Shear strain between [0001] and [1-100] required for a target Fermi velocity in TaMoCN (P3m1)

At which shear strain between [0001] and [1-100] does the Fermi velocity of TaMoCN (P3m1) reach 3.48 ×10⁵ m/s, within 0.01 ×10⁵ m/s? Calculations with PBE in the unnamed code answer this. The available settings are limited to 0, +1.2, +2.4 and +3.6 %.

A first calculation at 0 % yields 3.60 ×10⁵ m/s. The starting setting lay at the limit of the range, and its value exceeded the target. All remaining candidates lay on one side of it. +2.4 % was tried next and gave 3.52 ×10⁵ m/s. A linear estimate from the last two results puts the target near +3.6 %. The closest setting is +3.6 %, which gives 3.48 ×10⁵ m/s. The target of 3.48 ×10⁵ m/s is met within the tolerance, and the search is complete.